**Exercise: finding a target minimum direct gap among single layers**

We search 10 single layers for a minimum direct gap of 2.119 eV, with a tolerance of 0.100 eV, calculating one candidate at a time with LAK in VASP.

From previous calculations we already know the mean nearest-neighbour distance of each candidate. These values are collected in the following table.

| candidate | mean nearest-neighbour distance (Å) |
|---|---|
| LiIO4 | 1.815 |
| W3MoO8 | 2.042 |
| AlInO3 | 1.979 |
| W3MoS8 | 2.417 |
| MgCl2 | 2.502 |
| MoO3 | 1.760 |
| W3MoTe8 | 2.746 |
| Sn2SeS3 | 2.607 |
| Sb2Te3 | 3.091 |
| W3MoSe8 | 2.546 |

Among single layers, a larger mean nearest-neighbour distance has mostly gone with a smaller minimum direct gap in earlier results. This helps us decide which candidate to try.

The first candidate is W3MoS8, whose minimum direct gap comes out at 1.848 eV.

To bring the value up, we pick a crystal with a smaller mean nearest-neighbour distance: W3MoO8, at 2.042 Å. This gives 2.082 eV.

That is within the tolerance, so the search ends here after two runs.